Problem: at which pressure does the density of Al3AgSn (Cm) reach 6.126 g/cm³, to within 0.030 g/cm³? We answer this with PBEsol calculations in VASP. Keep in mind that calculations are available only at 0, 2.5, 5 and 10 GPa, so the answer has to be one of these settings.

We start at 2.5 GPa and obtain 5.677 g/cm³. So far the result is too low. Recall that pressure raises the density. Following that, we try 5 GPa next and obtain 5.838 g/cm³. Drawing a straight line through the last two results, we expect the target at about 9.5 GPa. The nearest setting we can use is 10 GPa, and it gives 6.115 g/cm³. That is close enough to the target of 6.126 g/cm³, and the search ends after three runs.